# Screening crystals that contain zirconium for a given band gap

Problem: which of 12 crystals that contain zirconium has a band gap of 1.92 eV within 0.10 eV? The band gap is calculated one candidate at a time with r2SCAN in VASP 6.6.1. Crystal structures were relaxed beforehand with PBE. The mean atomic mass of each candidate, known beforehand, is given in the table.

| candidate | structure | mean atomic mass (u) |
|---|---|---|
| ScZrTiTaO8 | I-4 | 41.1 |
| BaCaZrTiO6 | F-43m | 41.2 |
| ZrGe | NiAs type | 81.9 |
| Sr3ZrTi2O9 | P4/mmm | 39.6 |
| ZrHfNb2N4 | Pmc2_1 | 63.9 |
| ZrHfGe2O8 | C2/m | 45.2 |
| RbZr2BiO6 | P4/mmm | 57.3 |
| NaScZr2O6 | Amm2 | 34.6 |
| Zr3MoN4 | P-6m2 | 53.2 |
| Zr2HfTiN4 | Pmm2 | 58.1 |
| Zr4HfN5 | R-3m | 61.3 |
| ZrHf3O8 | P-4m2 | 62.9 |

Rule from earlier results, limited to crystals that contain zirconium: a higher mean atomic mass mostly goes with a smaller band gap. This rule guides the choice.

The first candidate is ScZrTiTaO8, with a band gap of 3.16 eV. The value is above the target, which calls for a higher mean atomic mass. ZrHfGe2O8, at 45.2 u, gives 1.93 eV. The target of 1.92 eV is met by ZrHfGe2O8, at 1.93 eV, after two runs.